For EuAl3Ga (I-4m2), the biaxial strain in the (001) plane is sought at which the density equals 4.74 g/cm³ to within 0.01 g/cm³. The runs are done with SevenNet-l3i5 in SevenNet. The available settings are limited to -2, -1, 0, +1 and +2 %.

The run at 0 % comes first and gives 4.68 g/cm³. It is known that stretching a crystal usually lowers its density. The value so far being too low, −1 % was chosen next and gave 4.73 g/cm³. The target of 4.74 g/cm³ is met within the tolerance, and the search is complete.